Finding the biaxial strain in the (100) plane that gives WMoN2 (Pmm2) a wanted volume per atom

Question: at what biaxial strain in the (100) plane is the volume per atom of WMoN2 (Pmm2) equal to 9.860 Å³, within 0.020 Å³? Method: MACE-MPA-0 calculations with MACE. Only the settings -3, -2, -1 and 0 % are available for runs.

At -3 %, the first result is 9.553 Å³.

The current value is too low. Since stretching a crystal usually gives it more volume, we choose -2 %, and the result is 9.645 Å³.

A straight line through the last two runs reaches the target at about +0.3 %. The nearest available setting is 0 %, which gives 9.863 Å³.

That is close enough to 9.860 Å³, so we stop.